Goal: a Young's modulus of 140.30 GPa for Be2SiGeP4 (I-4), within 1.00 GPa, by choosing the share of P replaced by As. Method: PBEsol, run in GPAW 26.7.0. Only the settings 0, 25, 50, 75 and 100 % are open to us.

The search starts at 100 %, which gives 134.25 GPa. The first run used an extreme setting. Its value is too low. Only settings on one side remain. The next run uses 50 %. It gives 147.79 GPa. A linear estimate from the last two runs points to about 78 %. The closest setting we can use is 75 %. The result there is 140.84 GPa. This falls within the tolerance. No further runs are needed.